The task is to find the biaxial strain in the (001) plane that brings the density of AlGaS3 (Cc) to 3.068 g/cm³ within 0.008 g/cm³. To this end, calculations were performed with PBEsol in VASP. The available settings are limited to -1.5, -0.75, 0, +0.75 and +1.5 %, and calculations at intermediate values are not possible.

The initial run was made at 0 % and produced 3.013 g/cm³. The value obtained so far is too low. Since stretching a crystal usually lowers its density, the next run was made at -1.5 %, which gives 3.089 g/cm³. A straight line through the last two runs reaches the target at about -1.09 %. The nearest available setting is -0.75 %, which gave 3.050 g/cm³. No setting meets the tolerance. The neighbouring settings -1.5 % and -0.75 % give results on either side of the target of 3.068 g/cm³, but neither lies close enough to it. The closer of the two is -0.75 %, at 3.050 g/cm³. Linear interpolation between the two results places the target at approximately -1.10 %.